We looked for the strain along [110] under uniaxial stress at which the transverse strain of CsCl (rock salt) comes to 0.348 %, allowing a tolerance of 0.070 %. Each run used PBEsol in VASP. Bear in mind that we can only look at -2, -1, +1 and +2 %, since those are the settings for which runs can be done here.

Starting from +2 %, the first result is -0.723 %. The value so far is too low. Since a crystal that is stretched in one direction usually shrinks across it, the next setting to try is +1 %, which gives -0.361 %.

A straight line through the last two runs reaches the target at about -1.0 %. The nearest available setting is -1 %, which gives 0.358 %. At -1 % the result is 0.358 %, close enough to 0.348 %. The search took three runs.